At which biaxial strain in the (0001) plane does the volume per atom of Al2In (CdI2 type) reach 19.08 Å³, within 0.05 Å³? We answer this with a series of PBEsol calculations in GPAW 26.7.0. Runs were possible at -3, -2, -1 and 0 % and at no other settings, which limits the question to these points.

A first calculation at 0 % gives 19.50 Å³. The value so far was too high. Because stretching a crystal usually gives it more volume, the next run used -1 %, which gave 19.22 Å³. The direction was right, the distance not yet sufficient, so the next run at -3 % gives 18.87 Å³. From the last two runs, a linear estimate puts the target at roughly -1.8 %. At -2 %, the closest setting available, the result is 18.96 Å³. Neither -2 % nor -1 % meets the target within the tolerance, even though these neighbouring settings give results on either side of 19.08 Å³. The smaller deviation belongs to -2 %, which gives 18.96 Å³, while a straight line between the two results reaches the target near -1.5 %.